# Searching crystals of three elements for a target transverse speed of sound

Which of 12 crystals of three elements has a transverse speed of sound of 4.37 km/s, within 0.09 km/s? We calculate the transverse speed of sound one candidate at a time with PET-OMat-S in UPET.

From earlier calculations, the mean nearest-neighbour distance is already known for every candidate:

| candidate | structure | mean nearest-neighbour distance (Å) |
|---|---|---|
| Fe5CoNi4 | C2/m | 2.4951 |
| W2MoO9 | Cmmm | 1.9197 |
| Al4GaP5 | R3m | 2.3838 |
| NiPdSn2 | Pmc2_1 | 2.6192 |
| Hf4AlN3 | P6_3/mmc | 2.3360 |
| TiTaMo | P3m1 | 2.7322 |
| YNiPt4 | Cmmm | 2.6526 |
| VSiC2 | Pm | 1.9206 |
| Ta2PdO6 | P4_2/mnm | 2.0192 |
| GaIn3S6 | R3 | 2.5286 |
| FeCo2Ni2 | I4/mmm | 2.4665 |
| Al4CoNi | R-3m | 2.4432 |

Among crystals of three elements, a larger mean nearest-neighbour distance has mostly gone with a lower transverse speed of sound in earlier results. We use that to guide the choice. First up is Fe5CoNi4, with a transverse speed of sound of 2.92 km/s. Too low a value calls for a smaller mean nearest-neighbour distance. The candidate Ta2PdO6, with 2.0192 Å, is calculated next and gives 2.90 km/s. With Ta2PdO6, the result went the wrong way despite the rule of thumb. The mean nearest-neighbour distance is not the whole story, but we continue. To raise the result, the next crystal has a smaller mean nearest-neighbour distance: W2MoO9, 1.9197 Å, giving 4.45 km/s. That fits the target of 4.37 km/s, so this crystal is the answer.